This search identifies, among 11 crystals of two elements, a crystal whose density equals 3.20 g/cm³ within 0.10 g/cm³, calculating one candidate at a time (BLYP+D4, GPAW 26.7.0).

The table gives the known mean atomic mass of every candidate.

```
candidate    structure  mean atomic mass (u)
GaN           wurtzite                    42
HfS2         CdI2 type                    81
TaS2          P6_3/mmc                    82
SiC           wurtzite                    20
BaS          rock salt                    85
ZrC          rock salt                    52
HfTe2        CdI2 type                   145
MoS2             P-3m1                    53
HgSe       zinc blende                   140
SnSe         rock salt                    99
InTe         rock salt                   121
```

Guided by earlier results, in which crystals of two elements with a higher mean atomic mass mostly show a higher density, the search proceeds accordingly.

1. The first candidate, BaS, gives 4.21 g/cm³.
2. To lower the result, the next candidate has a lower mean atomic mass: ZrC at 52 u, yielding 6.59 g/cm³.
3. Contrary to the rule of thumb, ZrC moved the result away from the target. The mean atomic mass alone does not decide, and the search goes on. To lower the result, the next candidate has a lower mean atomic mass: SiC at 20 u, yielding 3.22 g/cm³.

With this result, the crystal matching 3.20 g/cm³ is found.